Sought: the strain along [001] under uniaxial stress that brings the volume per atom of Si3GeSnC3 (Pm) to 14.197 Å³, within 0.010 Å³. Each run uses r2SCAN in GPAW. Runs are restricted to -0.75, 0, +0.75 and +1.5 %, and the search is confined to these settings.

Starting at 0 %, the result is 14.067 Å³. It is known that stretching a crystal usually gives it more volume. Because the current value is too low, the next run used +0.75 % and obtained 14.131 Å³. By a straight line through the last two runs, the target lies at about +1.52 %. Taking the nearest setting, +1.5 %, the result is 14.193 Å³. That result is within the tolerance, and the search stops after three runs.